Which of 11 crystals that contain silver has an elastic constant C12 of 142.95 GPa, within 4.00 GPa, was determined by calculating the elastic constant C12 of the candidates one by one with PBEsol in Quantum ESPRESSO. Values of the formation energy are available from earlier calculations for all candidates and are collected in the following table.

```
candidate	structure	formation energy (eV/atom)
SrAgO2	P4/mmm	-1.5542
ScAgS2	R-3m	-1.2242
TaCo2Ag	P4/mmm	0.0739
CuAg7	Fm-3m	0.0452
CdAg2Pb	Heusler	0.0924
Na3AgO	Pm-3m	-0.6174
SrAg2Si2	I4/mmm	-0.3582
TlAgGeF6	F-43m	-2.0048
Mg2AgSb	Heusler	-0.1520
AgPtMo6	Pm-3	0.1129
CuAg	CsCl type	0.1152
```

Candidates were selected with the help of earlier results for crystals that contain silver, which show that a higher formation energy mostly coincides with a higher elastic constant C12.

For Mg2AgSb, the first candidate, the elastic constant C12 was calculated as 40.37 GPa.

Since the value fell short of the target, CuAg, with a higher formation energy of 0.1152 eV/atom, was calculated next, yielding 141.73 GPa.

Since this result lies within the tolerance, the search was concluded with this crystal.